The search looked for a bulk modulus of 168 GPa, within 2 GPa, among 11 crystals of space group F222. Each candidate was calculated in turn in the unnamed code at the PBEsol level. Below, each candidate is listed with its formation energy, taken from earlier calculations.

```
candidate	formation energy (eV/atom)
TiVSi4	-0.6183
ScVSi4	-0.4741
WSiGe	-0.0798
HfTiSi2Ge2	-0.5482
HfTiSi4	-0.6197
TiNbSi2Ge2	-0.5584
MoSiGe	-0.3051
ZrTiSi2Ge2	-0.5808
TiWSi4	-0.5373
TiWSi2Ge2	-0.3489
Na4SeSO8	-1.6442
```

Earlier results for crystals of space group F222 showed that those with a higher formation energy mostly had a higher bulk modulus, and this guided the choice of candidates.

For the first candidate, HfTiSi4, the result was 148 GPa. Too low. The search moved to a higher formation energy and chose ScVSi4, at -0.4741 eV/atom, which gave 140 GPa. ScVSi4 went against the expected trend, moving away from the target, which showed that more than the formation energy mattered. Since the value fell short of the target, the next candidate was MoSiGe, with a higher formation energy of -0.3051 eV/atom. Its result was 195 GPa. From the last two results, a straight line gave a formation energy of about -0.3881 eV/atom for the target. TiWSi2Ge2, at -0.3489 eV/atom, was the nearest remaining crystal and gave 169 GPa. As this crystal met the target of 168 GPa, it was taken as the result of the search.